## Search over thickness of a film with (11-20) faces for a chosen electron affinity in MgZnSeS (P3m1)

For MgZnSeS (P3m1), the thickness of a film with (11-20) faces giving an electron affinity of 3.542 eV within 0.010 eV is sought by calculation (PBE, GPAW 26.7.0). Available settings for the runs: 4.1, 6.1, 8.1 and 10.1 Å. No other values can be run.

Starting at 4.1 Å, the result is 3.238 eV. The starting setting was the end of the available range, and its value was too low. The search can move in one direction only. Next: 8.1 Å, giving 3.518 eV.

Right direction, too short a step. Run at 10.1 Å: 3.548 eV. That meets the target 3.542 eV within tolerance. Search stopped after three runs.